Share of Lu replaced by La as a means of setting the volume per atom of CsLuS2 (R-3m)

For CsLuS2 (R-3m), the share of Lu replaced by La is sought that yields a volume per atom of 29.7 Å³, with a tolerance of 0.2 Å³. Answers are obtained from PET-OMat-S calculations carried out with UPET. Calculations could be carried out only at 0, 33.3, 66.7 and 100 %.

An initial calculation at 0 % yields 28.1 Å³.

A result that is too low at the outermost setting leaves only one direction open. The subsequent run therefore used 33.3 %, for which the value was 29.8 Å³.

The result agrees with the target of 29.7 Å³ within the tolerance, which concludes the search.

An interpolation between the calculated points places exactly 29.7 Å³ at about 31.3 %.